## Looking through crystals with the cubic perovskite structure for the right maximum zone-centre phonon frequency without LO shift

The search ran over 13 crystals with the cubic perovskite structure, looking for a maximum zone-centre phonon frequency without LO shift of 556.7 cm⁻¹ within 20.0 cm⁻¹. Candidates were calculated one after another with PBE in VASP.

Here is the bulk modulus for each candidate, as known from earlier calculations.

| candidate | bulk modulus (GPa) |
|---|---|
| LiCdF3 | 57.3 |
| CsCdF3 | 53.7 |
| InFeO3 | 166.5 |
| CsHgF3 | 49.3 |
| CsPbI3 | 14.8 |
| KCdCl3 | 30.8 |
| KNiF3 | 75.0 |
| SrHfO3 | 163.3 |
| RbSnBr3 | 19.3 |
| KCdF3 | 55.8 |
| RbCdF3 | 55.0 |
| CaMoO3 | 188.4 |
| CaSnO3 | 148.2 |

Among crystals with the cubic perovskite structure, earlier results showed a higher bulk modulus mostly going with a higher maximum zone-centre phonon frequency without LO shift, and that guided which candidate we picked.

Our first calculation was for KNiF3 and gave a maximum zone-centre phonon frequency without LO shift of 376.0 cm⁻¹. The value was too low. Next came SrHfO3, a crystal with a higher bulk modulus (163.3 GPa), and it gave 567.1 cm⁻¹. So this was the crystal we had been looking for.